## Finding the biaxial strain in its plane that gives ZrHfSnS6 (single layer) a chosen minimum direct gap

This section follows a search for the biaxial strain in its plane at which the minimum direct gap of ZrHfSnS6 (single layer) equals 1.26 eV within 0.01 eV, using PBE in GPAW. We cannot choose the setting freely, because runs are possible only at -1.2, 0, +1.2 and +2.4 %.

The search begins at 0 %, where the value is 1.18 eV. This value lies below the target. One run alone does not tell us in which direction to go, so we try -1.2 % next and obtain 1.26 eV. With this value inside the tolerance, the search is complete after two runs.